# Dependence of the density of ZrZnAgC2 (I-4m2) on biaxial strain in the (001) plane

Target: a density of 5.263 g/cm³ for ZrZnAgC2 (I-4m2), to within 0.008 g/cm³. Variable: biaxial strain in the (001) plane. Calculations: PBEsol, SIESTA 5.4.2. Calculations are available only at -2.4, -1.6, -0.8 and 0 %.

Run 1: 0 %, result 5.164 g/cm³. It is known that stretching a crystal usually lowers its density. As the value so far is too low, the search continued with -0.8 %. The result was 5.214 g/cm³.

A straight line through the last two results puts the target near -1.58 %. At -1.6 %, the nearest setting available, the value is 5.266 g/cm³. This is within the tolerance of the target, and the search ends.